Task: pick out, from 14 crystals that contain carbon, one with a density of 2.070 g/cm³ (within 0.300 g/cm³). The density comes from LDA runs in VASP 6.6.1, one crystal per run. The table below gives the known mean atomic mass of each candidate.

```
candidate     structure  mean atomic mass (u)
H4CN2O               P1                   7.5
LuC2               Immm                  66.3
Ta2C          CdI2 type                 124.6
NbRu3C            Pm-3m                  81.6
Ti2HC              R-3m                  27.2
SnC2             I4/mmm                  47.6
SiC              Cmc2_1                  20.0
Sc2C              P-3m1                  34.0
CO2                Cmce                  14.7
Y2CF2             P-3m1                  45.6
Mg2C       antifluorite                  20.2
Rb2PdC2           P-3m1                  60.3
TiCO3              R-3c                  21.6
Zn2C       antifluorite                  47.6
```

Earlier work on crystals that contain carbon helps here. In those crystals, the density mostly rises as the mean atomic mass rises. So we pick candidates accordingly.

Our first choice is LuC2. The calculation gives 8.673 g/cm³.

That is too high. So we pick a crystal with a lower mean atomic mass: CO2, whose mean atomic mass is 14.7 u. It gives 2.040 g/cm³.

This crystal meets the target of 2.070 g/cm³. The search is complete.